Using the unnamed code with PBE+D3(BJ), we search for the biaxial strain in the (0001) plane at which the minimum direct gap of WMoS4 (P-6m2) comes to 1.482 eV within 0.010 eV. The choice is restricted to the settings -1, -0.5, 0, +0.5 and +1 %, since runs are possible at these values only.

At 0 %, the starting point, the result is 1.545 eV.

The result lies above the target. To learn which way to go, we add a run at −0.5 %, which gives 1.604 eV.

A linear estimate through the two most recent results points to about +0.53 %. At +0.5 %, the nearest setting available, we get 1.488 eV.

This meets the tolerance, and the search ends here, having taken three runs in total.